## Determination of the biaxial strain in the (001) plane at which Ba2CaB2O6 (C2/m) reaches a target mean nearest-neighbour distance

The question is at which biaxial strain in the (001) plane the mean nearest-neighbour distance of Ba2CaB2O6 (C2/m) equals 1.708 Å, to within 0.001 Å. It is answered by PBEsol calculations carried out in GPAW 26.7.0. Runs are available only at the following settings: -3, -2, -1 and 0 %.

The initial calculation at -3 % yields 1.702 Å.

The current result is too low. It is known that stretching a crystal usually moves its atoms apart. Accordingly, -2 % is chosen next. Result: 1.708 Å. This value lies within the tolerance around the target of 1.708 Å, so the search stops here.